The biaxial strain in the (001) plane is adjusted until the mean nearest-neighbour distance of Pd (fcc) lies within 0.0040 Å of 2.7079 Å. Each run uses r2SCAN as implemented in the unnamed code. The available runs cover the settings -3, -2, -1 and 0 %. No other setting can be run.

Starting at 0 %, the calculation returns 2.7637 Å.

The last result was too high. The correction follows from the fact that stretching a crystal usually moves its atoms apart. The next run was made at -2 %. This gave 2.7085 Å. The target was 2.7079 Å, and this result lies within the tolerance. The search therefore ends.